Which share of S replaced by Se brings the maximum zone-centre vibration frequency of Zn2CdHgS4 (Pm) to 294 cm⁻¹, give or take 6 cm⁻¹? Runs with PBEsol in the unnamed plane-wave code settle it. The available runs cover 0, 25, 50, 75 and 100 % and nothing in between.

A first run at 0 % returns 325 cm⁻¹. The search began at one boundary of the settings, where the value proved too high. Moving to the only side left, it tries 25 % and finds 311 cm⁻¹. A linear estimate based on the last two runs lands at about 55 %, so the next run uses 50 %, the nearest available setting. It gives 297 cm⁻¹. This lies close enough to the target to end the search.